This search goes through 14 crystals of two elements, calculating one mean nearest-neighbour distance at a time with MACE-MPA-0 in MACE, until one comes within 0.04 Å of 1.88 Å. Here are the candidates with their mean atomic mass, which is known in advance.

| candidate | mean atomic mass (u) |
|---|---|
| YPt5 (P6/mmm) | 177.38 |
| GaBi5 (P-62m) | 185.77 |
| PdPt (P4/mmm) | 150.75 |
| TaC (zinc blende) | 96.48 |
| GeO2 (P4_2/mnm) | 34.88 |
| Mo2N (R-3m) | 68.64 |
| In2Ag (P-3m1) | 112.50 |
| VO2 (I4_1/amd) | 27.65 |
| InSb (wurtzite) | 118.29 |
| NbSe (NiAs type) | 85.94 |
| LaO (zinc blende) | 77.45 |
| AlGa (C2/m) | 48.35 |
| Ni5Pd2 (Immm) | 72.33 |
| Al2O3 (R-3c) | 20.39 |

For crystals of two elements, a higher mean atomic mass has mostly gone together with a larger mean nearest-neighbour distance in earlier results, and this helps us decide which candidate to try.

The first candidate is GaBi5, with a mean nearest-neighbour distance of 3.38 Å. Too high. The next choice is Al2O3, with a lower mean atomic mass of 20.39 u, and it yields 1.87 Å. This result meets the tolerance, so this crystal is the one we wanted.